# Pressure as a control parameter for the lattice parameter c of ZrTiN2 (P4/mmm)

At which pressure does the lattice parameter c of ZrTiN2 (P4/mmm) reach 4.386 Å, within 0.002 Å? This section answers the question with PBEsol calculations in Quantum ESPRESSO 7.5. Calculations are available only at 0, 2, 4 and 8 GPa.

Beginning at 0 GPa, the calculation returns 4.398 Å. So far the value is too high. It is known that pressure usually shortens the lattice parameters. The next run accordingly used 2 GPa and obtained 4.387 Å. The result is close enough to 4.386 Å to lie within the tolerance, so the search stops here.